## The pressure required for a given volume per atom of Nb (bcc)

The aim is to establish the pressure for which the volume per atom of Nb (bcc) lies within 0.03 Å³ of 16.99 Å³. To this end, runs at several settings were made with PBEsol in Quantum ESPRESSO. Calculations can be performed only at the following settings: 0, 1.5, 3 and 6 GPa.

The initial run is made at 1.5 GPa. It gives 17.38 Å³.

At this stage the result is too high. It is known that pressure lowers the volume per atom, and the search therefore moves to 6 GPa, where the value is 16.99 Å³. It agrees with the target of 16.99 Å³ within the tolerance, which concludes the search.